**A crystal with a set Grüneisen parameter, sought among crystals with the cubic Laves structure**

Target: a Grüneisen parameter of 1.533, within 0.040, among 9 crystals with the cubic Laves structure. Each candidate is calculated in turn with PBEsol in VASP. Earlier calculations give the following values of Debye temperature for the candidates.

```
candidate  elastic Debye temperature (K)
LaNi2                             260.42
LaAl2                             371.81
Au2Bi                             163.78
SrRh2                             285.82
ScNi2                             448.18
CaNi2                             383.70
HfNi2                             380.24
CaPd2                             304.41
YNi2                              354.91
```

Earlier results for crystals with the cubic Laves structure show that those with a higher Debye temperature mostly have a smaller Grüneisen parameter. This was used to guide the choice.

For CaPd2, taken first, the Grüneisen parameter is 1.734.

Since the last value exceeds the target, a candidate with a higher Debye temperature is chosen. YNi2 (354.91 K) gives 1.767.

Against the rule of thumb, YNi2 moved the result away from the target. Clearly the Debye temperature is not the only factor, and the search goes on. To bring the result down, CaNi2 is calculated next, with a higher Debye temperature of 383.70 K. It gives 1.553.

This crystal meets the target. The search was completed in three runs.